**Searching crystals of space group Pnma for a given effective electron mass**

Which of these 10 crystals of space group Pnma has an effective electron mass of 0.400 mₑ, within 0.030 mₑ? Each candidate is calculated in turn, with PBE in SIESTA 5.4.2. The atomic positions and cells were relaxed with PBEsol before this step. Earlier calculations give the band gap of each candidate:

\begin{tabular}{lr}
\hline
candidate & band gap (eV) \\
\hline
SrMgO2 & 3.130 \\
SrCaO2 & 3.257 \\
PbZrO3 & 2.663 \\
LiZnPO4 & 4.428 \\
LiHgPO4 & 1.894 \\
CdCO3 & 2.201 \\
SrCO3 & 4.445 \\
LaScO3 & 3.968 \\
BaCO3 & 4.529 \\
Ba2SiO4 & 4.980 \\
\hline
\end{tabular}

Earlier results for crystals of space group Pnma show a trend. Those with a larger band gap mostly have a larger effective electron mass. This guides the choice.

1. First candidate: SrCaO2, giving 0.566 mₑ.
2. The result is above the target. So the next pick is PbZrO3, with a smaller band gap of 2.663 eV. It gives 0.395 mₑ.

The tolerance is met, so this is the crystal we wanted.